### Tuning the transverse strain of Ta3Nb2VN6 (P-6) by strain along [0001] under uniaxial stress

The aim was to find the strain along [0001] under uniaxial stress that brings the transverse strain of Ta3Nb2VN6 (P-6) to -0.21 %, within 0.02 %. I calculated it with PET-OMAD-S in UPET. Calculations are possible at -1, -0.5, +0.5 and +1 % only, and at no other setting.

I started at -1 %, which gives 0.22 %. So far the value is too high. Since a crystal that is stretched in one direction usually shrinks across it, I moved to -0.5 %, which gives 0.11 %.

A straight line through the two latest runs points to about +0.95 %. The nearest available setting is +1 %, where I obtained -0.21 %. The result meets the target of -0.21 % within the tolerance, so the search ends after three runs.

The following table repeats each run described above, in the sequence in which it was made.

```
strain (%),transverse strain (%)
-1,0.22
-0.5,0.11
1,-0.21
```